We look for an effective electron mass of 0.26 mₑ, within 0.01 mₑ, among 11 crystals of space group Cm that contain nitrogen. Each candidate is calculated separately. The method is LDA, the program CP2K. The atomic positions and cells had been relaxed with PBE before these runs.

Earlier calculations give the band gap of each candidate. The table below lists them.

```
candidate,band gap (eV)
Y4ScInN6,0.547
AlGa3In3BN8,0.695
Al5GaN6,3.615
Al3Ga3In2N8,1.293
B6PN5,1.336
Al3GaIn4N8,0.730
Sc2AlIn2BN6,1.301
YSc2AlIn2N6,1.632
ScAl3In4N8,0.993
Al3In4BN8,0.759
Y2Al3GaN6,1.948
```

We choose the next candidate with a rule from earlier results. For crystals of space group Cm that contain nitrogen, the effective electron mass is mostly larger when the band gap is larger. We begin with Al5GaN6 and obtain 0.29 mₑ. The result is too high. A crystal with a smaller band gap should help. We choose Y2Al3GaN6, at 1.948 eV, and get 0.26 mₑ. This crystal meets the target of 0.26 mₑ. The search ends after two runs.